Which of 14 crystals that contain indium has a heat capacity at 300 K of 19.3 J/(K·mol of atoms), within 0.2 J/(K·mol of atoms)? The heat capacity at 300 K is calculated with PET-OMAD-S in UPET 0.3.1, one candidate at a time. From earlier calculations, the mean nearest-neighbour distance is available for every candidate. These values are tabulated below.

| candidate | structure | mean nearest-neighbour distance (Å) |
|---|---|---|
| Al2InSbP2 | I-4m2 | 2.4692 |
| MgInNi2 | Heusler | 2.6417 |
| LuInPd2 | Heusler | 2.8671 |
| In2Ru | Fddd | 2.7803 |
| GaInCu2Te4 | I-4 | 2.5970 |
| Al2InAs2N | I-4m2 | 2.2552 |
| Ga3InP4 | I-42m | 2.3783 |
| InB3As4 | P-43m | 2.1981 |
| In2CdTe4 | I-4 | 2.8108 |
| Ti3InN4 | Pm-3m | 2.1684 |
| In2AsN | P-4m2 | 2.3253 |
| AlIn3As4 | I-42m | 2.5306 |
| GaIn2N3 | I-4m2 | 2.0645 |
| Cs2InAgCl6 | Fm-3m | 2.7732 |

Among crystals that contain indium, earlier results indicate that a larger mean nearest-neighbour distance mostly goes with a higher heat capacity at 300 K. The choice of candidates was guided by this.

For InB3As4, taken first, the heat capacity at 300 K is found to be 20.4 J/(K·mol of atoms).

Since the result is too high, GaIn2N3 follows, its mean nearest-neighbour distance being smaller at 2.0645 Å. It gives 19.2 J/(K·mol of atoms).

The crystal sought is therefore this one. No further candidates were examined.